## Which share of Mg replaced by Zn gives the wanted band gap for MgO (rock salt)

Target: a band gap of 1.72 eV for MgO (rock salt), within 0.20 eV. I vary the share of Mg replaced by Zn and calculate with LDA (VWN), using FLEUR. The structures were relaxed beforehand with PBEsol. I have no settings other than 0, 25, 50, 75 and 100 % to work with.

Starting point 25 %. Result: 2.26 eV. Above the target. To find the direction, I add a run at 50 %. It gives 1.61 eV. This result is within the tolerance, so no further runs are needed. By interpolation, I estimate 1.72 eV at about 45.8 %.